We looked for the biaxial strain in the (0001) plane at which Sc2GaInO6 (R3) has a minimum direct gap of 4.599 eV, to within 0.007 eV, using HSE06 in VASP. The crystal structures had been relaxed with PBE before these calculations. Runs were only possible at 0, +0.5, +1 and +1.5 %.

The search began at +1 %. The result was 4.556 eV. Too low. With only one point the direction was unclear, so we ran a second calculation at 0 %, which gave 4.643 eV. A straight line through the last two runs reached the target at about +0.51 %. The nearest available setting was +0.5 %, which gave 4.601 eV. With that, the target was met and the search was closed.